Finding the pressure that gives MgAu (CsCl type) a chosen volume per atom

We want the pressure at which MgAu (CsCl type) has a volume per atom of 16.1 Å³, with a tolerance of 0.1 Å³. Each run is a PBEsol calculation in Quantum ESPRESSO. Only the following settings can be used in a run: 0, 4, 8 and 12 GPa.

Starting at 0 GPa, the calculation gives 17.3 Å³. The next run uses 8 GPa and gives 16.1 Å³. This choice follows from two facts: the value so far is too high, and pressure lowers the volume per atom. This result is within the tolerance, and the search ends after two runs.